## Finding the pressure that gives Ti (P6/mmm) a target elastic constant C33

We determine the pressure at which Ti (P6/mmm) has an elastic constant C33 of 291 GPa. The tolerance is 3 GPa. Calculations use PBEsol as implemented in VASP. Calculations are available only at 0, 3, 6 and 12 GPa.

We begin with 0 GPa, which gives 261 GPa.

A value that is too low results from the first, extreme setting. Only the settings on one side stay in play. 6 GPa follows and gives 293 GPa. The target, 291 GPa, is thus met within the tolerance. In total the search took two runs.